The task: find the biaxial strain in the (0001) plane at which AlBPN (R3m) has a band gap of 0.870 eV, to within 0.020 eV. Each run is a PBEsol calculation in SIESTA 5.4.2. Keep in mind that runs can be done at -1, 0, +1 and +2 % and nowhere in between.

The search begins at 0 %, which gives 0.652 eV.

The value is too low. With only one run we cannot yet tell which direction raises it, so a second run follows at +1 %: 0.778 eV.

Draw a straight line through the last two results: it hits the target near +1.7 %. The nearest setting we can use is +2 %, and it gives 0.884 eV.

That is close enough to 0.870 eV, so we stop.